Which of 11 crystals of space group P4mm has a longitudinal speed of sound of 6.38 km/s, within 0.10 km/s? We answer this by calculating candidates one by one with PET-MAD-S 1.6 in UPET. For each candidate the volume per atom is already known from earlier calculations. These values are collected below.

| candidate | volume per atom (Å³) |
|---|---|
| Ca4AlBi | 33.14 |
| Na2Mg2CS | 18.23 |
| NbAlPtRu | 15.03 |
| Ti3Nb2Al11 | 15.85 |
| Ba2VSbN4 | 16.76 |
| Zr2Ge2PBr | 18.99 |
| TiTaAlRu | 15.65 |
| NbWSi2Ge2 | 14.72 |
| Ta2Mo2Si7Ge | 13.95 |
| TiTaGe2 | 16.60 |
| CsSrBrCl2 | 38.85 |

The choice is guided by a trend seen in earlier results for crystals of space group P4mm: a larger volume per atom mostly comes with a lower longitudinal speed of sound. We begin with Ca4AlBi, which gives 3.95 km/s. Since the result is too low, we move to TiTaGe2, whose volume per atom of 16.60 Å³ is smaller. Its result is 4.65 km/s. The result is too low. Following the rule of thumb, we pick Ta2Mo2Si7Ge, which has a smaller volume per atom of 13.95 Å³, and obtain 6.83 km/s. The last two results, taken along a straight line, point to a volume per atom of about 14.50 Å³. Among those left, NbWSi2Ge2 with 14.72 Å³ is nearest, and it gives 6.34 km/s. This is the crystal that was sought, so the search ends here.